## Finding the strain along [001] under uniaxial stress that gives Hf2NbN3 (I4/mmm) a chosen density

The question here is at which strain along [001] under uniaxial stress the density of Hf2NbN3 (I4/mmm) reaches 12.07 g/cm³, within 0.02 g/cm³. I answered it with PBEsol calculations in VASP 6.6.1. Results can be computed for -2.4, -1.2, 0, +1.2 and +2.4 %, but not for any other setting.

A first run is made at 0 %. It gives 12.29 g/cm³. So far the result is too high. Since stretching a crystal usually lowers its density, the next setting should be +1.2 %. The run with +1.2 % gives 12.18 g/cm³. A straight line through the last two runs reaches the target at about +2.4 %. The nearest available setting is +2.4 %. It gives 12.08 g/cm³. This value is close enough to 12.07 g/cm³. No further runs are needed.